Among 11 crystals of space group P-6m2, we want one whose maximum zone-centre phonon frequency without LO shift is 295.2 cm⁻¹, within 20.0 cm⁻¹. The maximum zone-centre phonon frequency without LO shift comes from SevenNet-0 calculations in SevenNet, one crystal at a time. We already know the bulk modulus of every candidate from earlier calculations:

| candidate | bulk modulus (GPa) |
|---|---|
| TiCo2Ag | 139.0 |
| ZrVN2 | 270.5 |
| TiNb2CN2 | 291.4 |
| Zr2V | 98.8 |
| NaCuHg | 23.8 |
| Sc2GaInO6 | 163.1 |
| Gd2GaAu2Sb | 72.8 |
| AlCo4Si | 188.8 |
| LiSc4Pb | 54.9 |
| Nb3MoN4 | 277.8 |
| CoCu7 | 117.2 |

This rule holds for crystals of space group P-6m2 in earlier results: if the bulk modulus is higher, the maximum zone-centre phonon frequency without LO shift is mostly higher too. It guides the search. First we calculate AlCo4Si. Its maximum zone-centre phonon frequency without LO shift is 389.6 cm⁻¹. Too high. We move to a lower bulk modulus and choose TiCo2Ag, whose bulk modulus is 139.0 GPa. The result is 296.7 cm⁻¹. The search ends here, after two runs. This is the crystal we looked for.